**Screening crystals with the antifluorite structure by minimum direct gap**

Which of 13 crystals with the antifluorite structure has a minimum direct gap of 3.52 eV, within 0.08 eV? We calculate the minimum direct gap with G0W0@LDA in ABINIT 10.8.3, one candidate at a time. The crystal structures come from an earlier relaxation with PBEsol. The mean atomic mass of each candidate, known beforehand, appears below.

| candidate | mean atomic mass (u) |
|---|---|
| Na2Te | 57.86 |
| K2O | 31.40 |
| Be2C | 10.01 |
| Mg2Si | 25.56 |
| Rb2Se | 83.30 |
| Na2O | 20.66 |
| Li2Te | 47.16 |
| K2Te | 68.60 |
| Li2O | 9.96 |
| Rb2S | 67.67 |
| Rb2Te | 99.51 |
| K2S | 36.75 |
| Na2S | 26.01 |

Among crystals with the antifluorite structure, earlier results show that a higher mean atomic mass mostly goes with a smaller minimum direct gap. This guides the choice. For Be2C, the first candidate, the calculation gives 5.42 eV. Since the value is too high, we choose Li2Te, whose mean atomic mass is higher at 47.16 u. Its result is 4.55 eV. A straight line through the last two results puts the target at a mean atomic mass of about 91.14 u. Of the remaining candidates, Rb2Se comes closest (83.30 u) and gives 3.55 eV. This is the crystal sought. The search takes three runs in all.